# Tuning the volume per atom of NiAs (NiAs type) by biaxial strain in the (0001) plane

At which biaxial strain in the (0001) plane does the volume per atom of NiAs (NiAs type) come to 14.294 Å³, within 0.020 Å³? Calculations with SevenNet-0 in SevenNet answer this. Runs are available only at the following settings: -2.4, -1.6, -0.8 and 0 %.

At 0 %, the starting point, the result is 14.441 Å³. Going to -0.8 % is the natural next step, because the value is too high and stretching a crystal usually gives it more volume. The run at -0.8 % gives 14.338 Å³.

That moved in the right direction, though not far enough. The next run, at -2.4 %, gives 14.147 Å³. The target lies between the results at -2.4 % and -0.8 %, so the next run is at -1.6 %, between the two. It gives 14.240 Å³. Here the search runs out of settings. The result for -1.6 % and the result for -0.8 % sit on either side of 14.294 Å³, but neither is within the tolerance. Of the two, -0.8 % comes closest with 14.338 Å³. Joining the two results with a straight line reaches 14.294 Å³ near -1.16 %.